This search asks which of 9 crystals that contain oxygen reaches a band gap of 3.06 eV, within 0.20 eV. We use evGW0@r2SCAN in VASP and calculate one candidate at a time. Keep in mind that a different method, r2SCAN, was used to relax the crystal structures before these calculations were done.

To guide the search, we can use the mean atomic mass of each candidate, which is already known and given in the table.

```
candidate,structure,mean atomic mass (u)
HfPbO3,cubic perovskite,86.74
WTeO6,R-3,50.93
TiGeO4,F-43m,30.75
SnPbO3,cubic perovskite,74.78
BaCaHf2O6,P4/mmm,63.04
LaYAl2O6,P4/mmm,37.78
Al2O3,C2/m,20.39
LaYAl2O6,P-3m1,37.78
AlGa3O6,R3,33.21
```

Earlier results for crystals that contain oxygen show that those with a higher mean atomic mass mostly have a smaller band gap. We used this to guide our choice of candidates. The first candidate is LaYAl2O6 (P-3m1), and its band gap comes out as 5.45 eV. This is too high, so we next take a crystal with a higher mean atomic mass: SnPbO3, whose mean atomic mass is 74.78 u. It gives 3.08 eV. With this result the crystal meets the requirement, and the search stops.